You wanted to know at which pressure MgTiO3 (P4mm) has a band gap of 4.1 eV, to within 0.1 eV. I ran G0W0@PBE in VASP at several settings to find out. For the geometries, I used structures relaxed with r2SCAN. Runs are possible at 0, 2.5, 5 and 10 GPa and at no setting in between.

The first run, at 2.5 GPa, gave 4.4 eV.

Too high, but with only one run I couldn't tell which way to move. A second run at 10 GPa gave 4.1 eV. With 4.1 eV at 10 GPa, the target of 4.1 eV is reached, in two runs altogether.